At which biaxial strain in the (001) plane does the mean nearest-neighbour distance of ZnAg2SiS4 (I-4) equal 2.2626 Å, within 0.0010 Å? The question is answered by HSE06 calculations in VASP. Runs are restricted to the settings -4.5, -3, -1.5 and 0 %.

The initial run is made at 0 % and gives 2.2704 Å.

At this stage the result was too high. It is known that stretching a crystal usually moves its atoms apart. Accordingly, the search moved to -3 %, where the calculated value was 2.2563 Å.

A straight line through the last two runs reaches the target at about -1.7 %. The nearest available setting, -1.5 %, gives 2.2630 Å.

As this is within the tolerance of the target value, no further runs were made. The search required three runs.